This entry determines, by PBE+D3(BJ) calculations in VASP, the share of Al replaced by In at which GaAlN2 (P3m1) attains a lattice parameter a of 3.143 Å within 0.010 Å. Only the settings 0, 33.3, 66.7 and 100 % are open to calculation.

I start at 33.3 % and obtain 3.224 Å. That is too high, and one run does not show which way to go, so I make a second run at 100 %. It gives 3.372 Å.

Since the last step led away from the target, the next run is at 0 %, on the other side. It gives 3.150 Å. The result falls inside the tolerance, and I stop the search at this point.